**Target formation energy within crystals of space group C222**

Using PET-OMAD-S in UPET 0.3.1, candidates from 13 crystals of space group C222 are calculated in turn to find a formation energy of 0.2111 eV/atom, within 0.0300 eV/atom.

Candidates with their known mean atomic mass:

```
candidate     mean atomic mass (u)
TiV2Si6                       35.4
Ga4Cu2AsPSe4                  69.0
Zn5TeSeS3                     63.0
V2WGe6                        80.2
WMo2Sn6                      120.9
Ta2NbSi6                      69.3
In4Cu2AsPSe4                  84.0
In6AsP5                       76.6
Al4Cu2AsPSe4                  54.7
Mg3Ag5                        76.5
Nb8C3N3                       58.7
YNb2V4Sn6                     91.6
Nb8CN5                        58.9
```

Among crystals of space group C222, a higher mean atomic mass has mostly gone with a higher formation energy in earlier results, so that guides which candidate to try.

1. YNb2V4Sn6 is calculated first and gives −0.3048 eV/atom.
2. To raise the result, the next crystal has a higher mean atomic mass: WMo2Sn6, at 120.9 u. Its calculation gives 0.2034 eV/atom.

Found after two runs: this crystal is within the tolerance of the target value.